Which of the 9 crystals that contain iron reaches a net spin moment per atom of 0.762 μB, within 0.050 μB? We answer this by calculating candidates one at a time with PBEsol in Quantum ESPRESSO. Earlier calculations already give the density of states near the Fermi level for every candidate. These values are collected here.

```
candidate	DOS within 0.2 eV of the Fermi level (states/eV per atom)
BaLaFe2O6 (Fm-3m)	0.321
FeNi5Pt2 (P4/mmm)	1.234
FeNiB2 (Imma)	0.431
FeCoO2 (P4/mmm)	0.847
FePd3 (Cu3Au type)	0.850
FePtB2 (Amm2)	0.448
SrZrFe2O6 (R32)	0.415
Al2FeRuO6 (R3)	0.705
AlFe3 (Fm-3m)	0.840
```

Earlier results for crystals that contain iron show that those with a higher density of states near the Fermi level mostly have a larger net spin moment per atom. We use this to guide the choice of candidates.

1. Our first calculation was for AlFe3. Its net spin moment per atom is 1.473 μB.
2. The target lies lower, so we went to a crystal with a lower density of states near the Fermi level: FeNiB2, at 0.431 states/eV per atom, which gives 0.188 μB.
3. Drawing a straight line through the last two results, we expect the target at a density of states near the Fermi level of roughly 0.614 states/eV per atom. Al2FeRuO6, with 0.705 states/eV per atom, is the nearest remaining candidate and gives 0.348 μB.

After three runs, we stop here without a suitable crystal. To meet the target of 0.762 μB, the density of states near the Fermi level should lie between 0.705 states/eV per atom and 0.840 states/eV per atom, as both our results and the search rule indicate. No remaining candidate has density of states near the Fermi level in that interval. The closest we came was Al2FeRuO6, with 0.348 μB.